### Finding the right share of Ti replaced by Al for the distance to the site's neighbours of TiS2 (sheet)

The goal is to find the share of Ti replaced by Al at which the distance to the site's neighbours of TiS2 (sheet) comes to 2.420 Å, give or take 0.001 Å. The tool for this is PET-OMat-S, run in UPET. Runs were possible at a fixed set of values, namely 0, 8.33, 14.29 and 25 %.

The search begins at 14.29 %, which gives 2.426 Å. So far the value is too high. To learn which way to move, we also run at 8.33 %. That gives 2.427 Å.

The last step went the wrong way. So the next run is at 25 %, on the other side. It gives 2.420 Å. That counts as a match for 2.420 Å. The search stops after three runs.